At what biaxial strain in the (001) plane does the net spin moment per atom of Co3Ir (Pmm2) reach 1.34 μB, to within 0.01 μB? We answer this with calculations using PBE in GPAW. Only the settings 0, +1, +2 and +3 % are open to calculation, so the search proceeds over this list alone.

We begin at 0 % and obtain 1.28 μB. The first run sat at the very edge of the available settings, and its value came out too low. That leaves only one direction in which to move, so the next run uses +2 %. The result is 1.34 μB. The result lies within the tolerance, and the search for 1.34 μB is complete after two runs.